## Target ionisation energy within films with (001) faces

We want a crystal with an ionisation energy of 7.1 eV, within 0.1 eV, from a list of 15 films with (001) faces. Method: PBEsol, program: VASP 6.6.1, one candidate per run. Below is the mean nearest-neighbour distance per candidate, as found in earlier calculations.

| candidate | crystal structure | film | mean nearest-neighbour distance (Å) |
|---|---|---|---|
| ZrHfO4(001) | P2_1 | 10.4 Å | 2.03 |
| Na2Li3I5(001) | – | 15 Å, Na at the surface | 2.95 |
| SnO2(001) | Fd-3m | 9.0 Å | 2.08 |
| ScTaO4(001) | P2/c | 10.2 Å | 1.93 |
| CaMoO4(001) | I4_1/a | 11.3 Å | 1.88 |
| MgSiO3(001) | C2/m | 22.1 Å | 1.70 |
| LaLuO3(001) | Pnma | 8.7 Å | 2.19 |
| KHgSe(001) | C2/m | 14.5 Å | 2.93 |
| RuSe2(001) | Pa-3 | 8.9 Å | 2.39 |
| SiO2(001) | – | 9 Å, O at the surface | 1.59 |
| Ti2GeO6(001) | C2 | 17.8 Å | 1.75 |
| TeO2(001) | P4_32_12 | 11.2 Å | 1.90 |
| TaAlO4(001) | P2/c | 4.9 Å | 1.83 |
| RbBr(001) | rock salt | 17.0 Å | 3.40 |
| ZnP2(001) | P4_32_12 | 13.8 Å | 2.22 |

For films with (001) faces, past results show mean nearest-neighbour distance and ionisation energy mostly moving in opposite directions: a larger mean nearest-neighbour distance, a lower ionisation energy. That steers the search. LaLuO3(001) goes first and gives 5.2 eV. That falls short. Trying a smaller mean nearest-neighbour distance with SiO2(001) (1.59 Å) gives 8.1 eV. Going by a linear estimate, the target sits at a mean nearest-neighbour distance of about 1.80 Å. We ran TaAlO4(001) (1.83 Å), the closest left, and got 6.8 eV. A straight line through the last two results puts the target at a mean nearest-neighbour distance of about 1.77 Å. Of those left, Ti2GeO6(001) (1.75 Å) is closest, and it gives 7.1 eV. Ti2GeO6(001) meets the target with 7.1 eV, after four runs.